Objective: find the biaxial strain in the (001) plane at which the mean nearest-neighbour distance of KInSe2 (I-42d) reaches 2.805 Å within 0.002 Å. Each run is a PBE calculation in VASP 6.6.1. Runs are available only at the following settings: -2, -1, 0, +1 and +2 %.

Run 1, at 0 %: 2.794 Å.

As stretching a crystal usually moves its atoms apart, a value that is too low indicates on which side to continue. The next run uses +2 % and yields 2.815 Å.

The last two results, joined by a straight line, put the target near +1.0 %. The run is made at +1 %, the closest available setting, and gives 2.804 Å.

This meets the target within the tolerance, which concludes the search.